Our task is to find the thickness of a film with (11-20) faces for which the mean nearest-neighbour distance of NbSiC2 (R3m) comes to 1.887 Å, allowing a deviation of 0.001 Å. The calculations are done with PBEsol in VASP. Runs were not possible at arbitrary settings. We could use 4.8, 6.4, 8 and 9.6 Å and no others.

We begin at 4.8 Å and obtain 1.885 Å.

With the starting setting at one extreme and its result too low, the remaining options all lay in one direction. Following that direction, 6.4 Å was run next and gave 1.887 Å. That is close enough to the target of 1.887 Å, and no further runs were needed. In total the search took two runs.